### Search over strain along [11-20] under uniaxial stress for a target volume per atom in PtMoS4 (P-6m2)

We want to know the strain along [11-20] under uniaxial stress at which PtMoS4 (P-6m2) has a volume per atom of 18.02 Å³, to within 0.01 Å³. The runs below were done with PBE+D3(BJ) in VASP. Keep in mind that runs exist for -1.6, -0.8, 0, +0.8 and +1.6 % only.

At 0 %, the first run gives 17.90 Å³.

Given that the value is too low and that stretching a crystal usually gives it more volume, the appropriate next setting is +1.6 %. It yields 18.03 Å³.

This meets the target within the tolerance. In total the search took two runs.

Between the runs, the value should pass exactly 18.02 Å³ at about +1.477 %, judging by interpolation.